Using PET-MAD-S 1.6 in UPET, we look for a crystal with a transverse speed of sound of 4.576 km/s, within 0.100 km/s, among 13 crystals of three elements. The candidates are calculated one by one.

The table below lists the volume per atom for each candidate, taken from earlier calculations.

| candidate | structure | volume per atom (Å³) |
|---|---|---|
| Si4GeSn5 | R3m | 27.481 |
| ZnCdSe2 | P-4m2 | 25.625 |
| InCu4Sn | F-43m | 14.951 |
| Ti2NbN3 | P-3m1 | 9.929 |
| TaNb2W | Heusler | 17.510 |
| ZnSnSb2 | I-42d | 31.420 |
| Zr6CN3 | R3 | 14.711 |
| ZnHg2S3 | Imm2 | 23.704 |
| Al4RuOs | P2_1/c | 13.922 |
| CsPbI3 | Pnma | 46.103 |
| PtIrW2 | Pmm2 | 15.088 |
| Ga3InSb4 | Pm | 30.421 |
| In5AsP4 | R3m | 26.246 |

To choose the next candidate, we use a trend seen in earlier results for crystals of three elements: those with a larger volume per atom mostly have a lower transverse speed of sound.

1. Starting with ZnHg2S3, we get a transverse speed of sound of 1.685 km/s.
2. Too low. Next is Ti2NbN3, whose volume per atom is smaller, at 9.929 Å³. Its result is 4.568 km/s.

The result is within the tolerance, and this crystal is the one the search was after.